Among 15 crystals of space group I4/mmm, one with a mean nearest-neighbour distance of 2.6372 Å, within 0.0300 Å, is sought. The mean nearest-neighbour distance is calculated for one candidate at a time at the r2SCAN+SOC level with the unnamed plane-wave code.

The following table gives the mean atomic mass of each candidate, which is known in advance.

| candidate | mean atomic mass (u) |
|---|---|
| TiAl2 | 34 |
| LiPt8 | 174 |
| ZrV3N4 | 38 |
| AlCu5Hg2 | 93 |
| TiMo8 | 91 |
| PdPt3 | 173 |
| Cu3Sn | 77 |
| Nb2V | 79 |
| W3As4 | 122 |
| Hf2TiC3 | 73 |
| TiW2N3 | 76 |
| LaC2 | 54 |
| ZrNb3N4 | 53 |
| YCu2Si2 | 54 |
| Ta8W | 181 |

The choice of candidates is guided by earlier results for crystals of space group I4/mmm, in which those with a higher mean atomic mass mostly show a larger mean nearest-neighbour distance. A value of 2.0995 Å is obtained for TiW2N3, the first candidate. A higher mean atomic mass is sought next because the value is too low, and LiPt8, with a mean atomic mass of 174 u, gives 2.6995 Å. Linear estimation based on the last two results indicates a mean atomic mass of roughly 164 u. The candidate nearest to this, PdPt3 at 173 u, results in 2.7772 Å. The value obtained for PdPt3 does not follow the expected trend, suggesting that factors other than mean atomic mass play a role. Further candidates are calculated. A lower mean atomic mass is sought next because the value is too high, and W3As4, with a mean atomic mass of 122 u, gives 2.6165 Å. This result is within the tolerance, so this crystal was identified as the one sought.